Looking for the share of O replaced by N that puts the gap between filled and empty levels of SnSiO4 (Cmmm) at 0.47 eV to within 0.05 eV, using PBEsol calculations in VASP. The available settings are limited to 0, 6.25, 12.5 and 25 %, and the answer must be sought among these.

Run 1 at 12.5 % gives 0.63 eV.

Above target. A second run at 6.25 % should show the direction. It gives 0.91 eV.

Wrong direction. We switched to 25 % on the other side and got 0.50 eV.

This falls within the tolerance of the target, and the search ends after three runs.

The table below collects the runs above, oldest first.

```
share replaced (%)  gap between filled and empty levels (eV)
12.5                                                    0.63
6.25                                                    0.91
25                                                      0.50
```